Finding a crystal with a set band gap among crystals that contain tellurium

Which of 15 crystals that contain tellurium has a band gap of 1.282 eV, to within 0.060 eV? We calculate the band gap with LDA in GPAW, one candidate at a time. The crystal structures used here had been relaxed beforehand with HSE06. Before any calculation, we already know the mean atomic mass of each candidate, as listed below.

| candidate | mean atomic mass (u) |
|---|---|
| Pb3TeSe2 (P2/m) | 151.19 |
| ZnAlSbTe (R3m) | 85.43 |
| Zn6Te5S (P31m) | 88.53 |
| Li3VTe4 (P-43m) | 72.77 |
| Lu4GeSnTe2 (I-4) | 143.30 |
| VAg3Te4 (P-43m) | 110.62 |
| Ga2Cu2Te3S (C2) | 85.17 |
| Na3VTe4 (P-43m) | 78.79 |
| In2TeS4 (I4/m) | 69.35 |
| ZnTe (wurtzite) | 96.49 |
| CdAg2SnTe3S (P1) | 107.71 |
| SiTe2 (P4_12_12) | 94.43 |
| Ag2HgSiTeSe3 (Cm) | 101.12 |
| Mg5TeS4 (I4/m) | 37.74 |
| AgInTe2 (I-42d) | 119.47 |

Among crystals that contain tellurium, a higher mean atomic mass has mostly gone together with a smaller band gap in earlier results, and this guides our choice.

Starting with SiTe2, we obtain 0.680 eV. Since we are below the target, we choose a crystal with a lower mean atomic mass. In2TeS4, at 69.35 u, gives 1.376 eV. Joining the last two results by a straight line, we expect the target at a mean atomic mass near 72.74 u. The closest remaining candidate is Li3VTe4 (72.77 u), which gives 0.854 eV. The search stops here without finding the crystal. The rule we followed, together with what we have computed, points to a mean atomic mass between 69.35 u and 72.77 u, but no candidate left to try has a value there. Of the crystals examined, In2TeS4 came nearest, with 1.376 eV.